The question is simple to state: what biaxial strain in the (0001) plane gives Sc3Ga2InN6 (P3m1) a minimum direct gap of 2.608 eV, to within 0.020 eV? Calculations with r2SCANh in the unnamed code provide the answer. Before these calculations, I relaxed the crystal structures with r2SCAN. For this question, I am limited to -3.6, -2.4, -1.2 and 0 %.

My first run is at 0 %. The result is 2.712 eV. My first run used a setting at the end of the range, and its value came out too high. Only settings on one side remain, so I try −1.2 % next, which gives 2.608 eV. This is within the tolerance, so the search ends here.